Goal: find the pressure at which MoSi2 (I4/mmm) has a mean nearest-neighbour distance of 2.588 Å, within 0.002 Å. We use PBEsol calculations in VASP. Values are available at 0, 4, 8 and 16 GPa. Other settings have no entries.

First run: at 8 GPa, 2.567 Å. The value so far is too low. Since pressure usually brings the atoms closer together, the next run uses 0 GPa. It gives 2.588 Å. This is within the tolerance. The search ends here.